Calculations with MACE-MPA-0 in MACE 0.3.16 were made one candidate at a time to find which of 13 crystals of space group P4/mmm that contain oxygen had an elastic constant C11 of 308.6 GPa, with a tolerance of 8.0 GPa.

Values of the mean nearest-neighbour distance, known for each candidate from earlier work, are given in the table below.

\begin{tabular}{lr}
\hline
candidate & mean nearest-neighbour distance (Å) \\
\hline
LiHgO & 2.18 \\
BaZr2PbO6 & 2.29 \\
LaTiTeO2 & 2.39 \\
Sr2ZrTiO6 & 2.17 \\
ZrZnSeO2 & 2.34 \\
Ca2ZrTiO6 & 2.14 \\
Mg2ZrTiO6 & 2.12 \\
CsLaHf2O6 & 2.24 \\
La2TiGaO6 & 2.12 \\
YCd4SbS2O2 & 2.47 \\
LaYAl2O6 & 2.04 \\
La2AlNiO6 & 2.07 \\
LiGaO2 & 1.94 \\
\hline
\end{tabular}

Previous results had indicated that, among crystals of space group P4/mmm that contain oxygen, a larger mean nearest-neighbour distance usually meant a lower elastic constant C11, and candidates were chosen with this in view. Starting with LaYAl2O6, the calculation gave 333.6 GPa. Since the result was too high, the search moved to La2AlNiO6, a crystal with a larger mean nearest-neighbour distance of 2.07 Å. Its value was 309.9 GPa. The crystal examined last was accordingly the one being looked for.